This section follows a search for the share of As replaced by P at which the density of AlAs (zinc blende) equals 3.866 g/cm³ within 0.080 g/cm³, using GFN1-xTB in tblite. The calculations can only be run at the following settings: 0, 25, 50, 75 and 100 %.

At 100 %, the starting point, the result is 2.238 g/cm³. Since the first run, made at the end of the range, gave a value that was too low, every setting that could raise it lies on the same side. We take 50 % next and find 3.094 g/cm³. A straight line through the last two runs reaches the target at about 5 %. The nearest setting available is 0 %, which gives 3.900 g/cm³. Since this lies within the tolerance, no further runs are needed. In total the search took three runs.